# Matching a target change in volume per atom in SiGe2C (Pmm2) by varying the pressure

Which pressure gives SiGe2C (Pmm2) a change in volume per atom of -2.47 %, within 0.30 %? To find out, we ran PET-MAD-S 1.6 calculations in UPET at several settings. Only the settings 3, 6, 9 and 12 GPa were available for the runs.

The initial setting is 6 GPa, and it gives -4.99 %.

This is too low, and a single run does not show which way to go. A second run at 3 GPa gives -2.67 %.

The search is therefore complete after two runs.